The aim is to find, among 13 single layers, one whose electron affinity equals 4.25 eV within 0.20 eV. Candidates are calculated one at a time with LAK, using VASP. Prior to these calculations, the structures were relaxed with rev-vdW-DF2. Earlier calculations provide the band gap of each candidate, listed as follows.

```
candidate	band gap (eV)
ZrSnS4	0.88
GeSe	1.37
MoTe2	1.26
Sc2Ge2S5	1.44
PbHClO	4.07
PbO	2.94
ScFeCl6	1.87
PbC2O4	3.51
BN	5.06
ScHO2	4.61
SiC	2.89
PdSeO3	1.51
WS2	2.08
```

Earlier results for single layers link a larger band gap to a smaller electron affinity in most cases, and the candidates are chosen accordingly.

1. For ScHO2, the first candidate, the electron affinity comes out as 0.86 eV.
2. To raise the result, we select ScFeCl6, with a smaller band gap of 1.87 eV. Its value is 6.40 eV.
3. Drawing a straight line through the last two points gives a band gap of about 2.93 eV for the target. PbO, with 2.94 eV, is the nearest of those left and gives 1.78 eV.
4. Linear estimation from the last two results points to a band gap of about 2.37 eV. We take WS2, whose band gap of 2.08 eV is the closest available, and obtain 3.84 eV.

The results indicate that the wanted crystal should have a band gap between 1.87 eV and 2.08 eV, in line with the rule used to select candidates. None of the candidates not yet computed lies in this range. The closest value obtained was 3.84 eV, for WS2, with 4.25 eV as the target. The search comprised four runs in total.